### Screening of antimony-doped crystals for a target maximum gap near the Fermi level

Which of 12 antimony-doped crystals has a maximum gap near the Fermi level of 3.1 eV, within 0.1 eV, is examined here with LDA in CP2K, the maximum gap near the Fermi level being calculated for one candidate at a time. The following table lists the candidates together with their distance to the site's neighbours, taken from earlier calculations.

```json
[
  {"candidate": "SiGe3", "crystal structure": "R3m", "defect": "Sb-doped, cell of 28 atoms", "mean distance to neighbours (Å)": 2.5846},
  {"candidate": "PbTe", "crystal structure": "rock salt", "defect": "Sb-doped, cell of 32 atoms", "mean distance to neighbours (Å)": 3.1160},
  {"candidate": "SiGe2", "crystal structure": "I-4m2", "defect": "Sb-doped, cell of 30 atoms", "mean distance to neighbours (Å)": 2.5987},
  {"candidate": "SiGeO4", "crystal structure": "Cmmm", "defect": "Sb-doped, cell of 24 atoms", "mean distance to neighbours (Å)": 2.0407},
  {"candidate": "MoTeSe", "crystal structure": "P6_3mc", "defect": "Sb-doped, +1% biaxial strain in the (0001) plane, cell of 24 atoms", "mean distance to neighbours (Å)": 2.6987},
  {"candidate": "Si", "crystal structure": "Cmcm", "defect": "Sb-doped, cell of 36 atoms", "mean distance to neighbours (Å)": 2.5551},
  {"candidate": "Zr2SiGeO8", "crystal structure": "P-4m2", "defect": "Sb-doped, cell of 24 atoms", "mean distance to neighbours (Å)": 1.9668},
  {"candidate": "ZnSiP2", "crystal structure": "I-42d", "defect": "Sb-doped, cell of 32 atoms", "mean distance to neighbours (Å)": 2.5295},
  {"candidate": "Si3Ge3N8", "crystal structure": "P-6", "defect": "Sb-doped, cell of 28 atoms", "mean distance to neighbours (Å)": 2.0380},
  {"candidate": "Si3Ge2", "crystal structure": "Cm", "defect": "Sb-doped, cell of 30 atoms", "mean distance to neighbours (Å)": 2.5718},
  {"candidate": "Al8Se7S", "crystal structure": "Pm", "defect": "Sb-doped, cell of 32 atoms", "mean distance to neighbours (Å)": 2.6020},
  {"candidate": "Si3SnO8", "crystal structure": "P2/m", "defect": "Sb-doped, cell of 48 atoms", "mean distance to neighbours (Å)": 2.0641}
]
```

For antimony-doped crystals, it is known from earlier results that the maximum gap near the Fermi level is mostly smaller where the distance to the site's neighbours is larger. This relation served as a guide in the search.

For Sb-doped Al8Se7S, the first crystal calculated, the maximum gap near the Fermi level comes out as 0.7 eV. The value is too low, and Sb-doped Zr2SiGeO8, having a smaller distance to the site's neighbours of 1.9668 Å, is therefore examined. It gives 3.1 eV. The target of 3.1 eV is reached within the tolerance, and the search was completed after two runs with this crystal.